Adjusting strain along [100] under uniaxial stress to reach a target band gap in Al2GaAs3 (Imm2)

To find the strain along [100] under uniaxial stress at which Al2GaAs3 (Imm2) has a band gap of 1.35 eV within 0.02 eV, runs at several settings are calculated with PBEsol in GPAW. Calculations are available only at -3.6, -2.4, -1.2 and 0 %.

At −1.2 %, the first calculation gives 1.26 eV.

The result lies below the target. Since one run cannot show the direction, a second one is made at −2.4 %. It yields 1.15 eV.

By a linear estimate from the last two runs, the target lies at about −0.2 %. The closest setting that can be used is 0 %, and it gives 1.35 eV.

This meets the target of 1.35 eV within the tolerance, which ends the search.